The lattice parameter c of BiFeO3 (P4mm) depends on the pressure. The setting at which it reaches 4.62 Å, within 0.01 Å, is located here by calculations with rev-vdW-DF2 in VASP 6.6.1. Only the settings 0, 1, 2 and 3 GPa are accessible to calculation.

The first run, at 0 GPa, gives 4.75 Å. At this stage the result is too high. It is known that pressure usually shortens the lattice parameters, and the search therefore moves to 1 GPa, where the value is 4.71 Å.

A linear estimate from the last two results places the target near 3.2 GPa. The run is therefore made at 3 GPa, the closest setting available, and yields 4.63 Å. It agrees with the target of 4.62 Å within the tolerance, which concludes the search.